**Search over share of Pb replaced by Sn for a given Debye temperature of LaPb3 (Cu3Au type)**

The runs below seek the share of Pb replaced by Sn at which LaPb3 (Cu3Au type) has a Debye temperature of 216 K, within 5 K. All of them were carried out with PBEsol in VASP. Calculations in this data set can be run only at 0, 33.3, 66.7 and 100 %, and no intermediate settings are available.

The search begins at 66.7 %, where the result is 200 K. This is too low, and a single run does not show which way to move, so a second run is made at 0 %, which gives 164 K. A straight line through the last two runs reaches the target at about 96 %. The nearest available setting is 100 %, and the run there gives 227 K. No setting met the tolerance. 66.7 % and 100 % are neighbouring settings whose results lie on either side of the target of 216 K, but neither comes close enough. The closer of the two is 100 %, with 227 K, and a straight line between the two results reaches the target at about 86 %.

Each run mentioned in this section appears in the table below, arranged in the order of execution.

```
share replaced (%)	elastic Debye temperature (K)
66.7	200
0	164
100	227
```